9 crystals that contain molybdenum are candidates. Target density of states near the Fermi level: 0.728 states/eV per atom, within 0.020 states/eV per atom. Each is calculated in turn with PW91 in SIESTA. Structures were relaxed beforehand with PBEsol.

Known mean atomic mass of the candidates:

| candidate | structure | mean atomic mass (u) |
|---|---|---|
| MoB | Cmcm | 53.38 |
| Nb2WMo2 | C2/m | 112.31 |
| HfMoN2 | P-6m2 | 75.61 |
| WMoC2 | P-3m1 | 75.95 |
| IrMo | WC type | 144.09 |
| WMo | Pmmm | 139.90 |
| MoO2 | P4_2/mnm | 42.65 |
| Co2MoB4 | Immm | 36.72 |
| TaMoC2 | P-3m1 | 75.23 |

In earlier results for crystals that contain molybdenum, the density of states near the Fermi level is mostly higher when the mean atomic mass is higher. This is used to pick candidates.

WMoC2 first: 0.332 states/eV per atom. The result is too low, so IrMo follows, its mean atomic mass higher at 144.09 u. Result 0.769 states/eV per atom. By a straight line through the last two points, the target lies near 137.70 u in mean atomic mass. WMo (139.90 u) is nearest and gives 0.524 states/eV per atom. The search ended without a match after three runs. From the results so far and the search rule, the wanted crystal should have a mean atomic mass between 139.90 u and 144.09 u, but no untried candidate falls in that range. The closest result was that of IrMo, at 0.769 states/eV per atom.